Which of these 14 crystals of space group Cm reaches a band gap of 1.994 eV, within 0.080 eV? We find out by running AM05 in SIESTA on one candidate after another.

From earlier calculations we already know the mean nearest-neighbour distance of each candidate:

```
candidate,mean nearest-neighbour distance (Å)
AlGa2N3,1.92
Al2AsP,2.40
MgCd4HgSe3S3,2.55
Ti4SN4O,1.91
Bi3Sb,3.04
Mg2SiSnO6,1.85
Al2GaIn3N6,1.97
Cu2AgTeS3Cl,2.34
InAlSb2,2.84
Sc2AlGaN4,2.11
Al3GaP4,2.38
SiGe3Sn2N8,1.96
GaSb2AsP2,2.50
Al2In3BN6,1.85
```

For crystals of space group Cm, earlier results suggest a simple rule: a larger mean nearest-neighbour distance mostly means a smaller band gap. We follow it here.

The first candidate, Ti4SN4O, comes out at 1.779 eV. Since the result is below the target, we pick Mg2SiSnO6, with a smaller mean nearest-neighbour distance of 1.85 Å. Result: 2.004 eV. Close enough to 1.994 eV. This crystal is the one we were after.